### Locating the pressure at which TiSnC2 (R-3m) reaches the wanted Fermi velocity

At which pressure does the Fermi velocity of TiSnC2 (R-3m) come to 5.26 ×10⁵ m/s, within 0.01 ×10⁵ m/s? We answer this with PBE runs in SIESTA. The setup allows runs at 0, 1.5, 3 and 6 GPa and at no other settings.

We start at 1.5 GPa and get 5.17 ×10⁵ m/s. Too low so far, and the direction is unclear from a single run. We add a run at 0 GPa: 5.13 ×10⁵ m/s.

The linear estimate from the last two runs points to 4.9 GPa. We run at 6 GPa, the closest setting we have, and get 5.26 ×10⁵ m/s. That is within the tolerance. The search takes three runs in total.

The following table collects the runs above in chronological order.

| pressure (GPa) | mean Fermi velocity (×10⁵ m/s) |
|---|---|
| 1.5 | 5.17 |
| 0 | 5.13 |
| 6 | 5.26 |